At which biaxial strain in the (11-20) plane does the volume per atom of SiSbAsO7 (P6_3) come to 14.712 Å³, within 0.030 Å³? This is found out here by a series of calculations with PBE, carried out in VASP. For this question, the settings at which runs can be carried out are 0, +0.8, +1.6 and +2.4 %, and no others.

The first run is made at 0 %, and a value of 14.384 Å³ is obtained.

A value that is too low has been obtained. As stretching a crystal usually gives it more volume, the next run is made at +0.8 %. This run yields 14.549 Å³.

A straight line through the last two runs reaches the target at about +1.59 %. The nearest setting available is +1.6 %, where 14.721 Å³ is obtained.

This is within the tolerance, so the search is complete.